Looking for the biaxial strain in its plane that puts the band gap of Mg2Cd2I5Cl3 (single layer) at 2.17 eV to within 0.01 eV, using PBEsol calculations in VASP. The available settings are limited to 0, +1, +2 and +4 %, and the answer must be sought among these.

Starting point 0 %, result 2.12 eV. First run was at the edge of the available settings, and the value fell short. That leaves only settings on one side to try. Running +2 % next: 2.22 eV. Going by a linear estimate, about +1.0 %. The nearest setting is +1 %, giving 2.17 eV. Close enough to 2.17 eV, so we're done.